## Searching crystals of space group P-6m2 for a given maximum zone-centre phonon frequency without LO shift

The question is which of 14 crystals of space group P-6m2 has a maximum zone-centre phonon frequency without LO shift of 456 cm⁻¹, within 20 cm⁻¹. The maximum zone-centre phonon frequency without LO shift is calculated for one candidate at a time with r2SCAN in the unnamed plane-wave code.

For each candidate we already have the mean nearest-neighbour distance from earlier calculations:

| candidate | mean nearest-neighbour distance (Å) |
|---|---|
| Au2PdSn | 2.75 |
| Ga2InCuO4 | 1.97 |
| Pb6TeSe5 | 3.03 |
| Al3Cd | 2.83 |
| ZrTiN2 | 2.19 |
| SrCdSi | 2.89 |
| LaLuO3 | 2.30 |
| NbMo3N4 | 2.17 |
| HfNb3N4 | 2.21 |
| YGaIn2O6 | 2.08 |
| TiAl2Rh | 2.61 |
| SiGe3 | 2.41 |
| BaPtSb | 2.96 |
| TiMoC2 | 2.07 |

Earlier results show that, for crystals of space group P-6m2, those with a larger mean nearest-neighbour distance mostly have a lower maximum zone-centre phonon frequency without LO shift. The choice of candidates follows this. I started with YGaIn2O6, whose maximum zone-centre phonon frequency without LO shift comes out as 690 cm⁻¹. The value is above the target. A crystal with a larger mean nearest-neighbour distance is needed, so I took SiGe3 (mean nearest-neighbour distance of 2.41 Å), and it gives 464 cm⁻¹. So this is the one, and the search ends after two runs.